# Ge2Sb2Te5 (P-3m1): the shear strain between [11-20] and [1-100] required for a given mean nearest-neighbour distance

Calculations with r2SCAN+rVV10 in VASP were used to find the shear strain between [11-20] and [1-100] at which Ge2Sb2Te5 (P-3m1) has a mean nearest-neighbour distance of 2.921 Å, within 0.001 Å. Calculations are restricted to the settings 0, +1.5, +3 and +4.5 %, and no others can be run.

First, a run at +4.5 % was made, giving 2.904 Å.

Since the first run already used an extreme setting and its value came out too low, the search could only continue in one direction. The next run was made at +1.5 %, which gave 2.921 Å.

This agrees with the target of 2.921 Å within the tolerance. In total, two runs were made.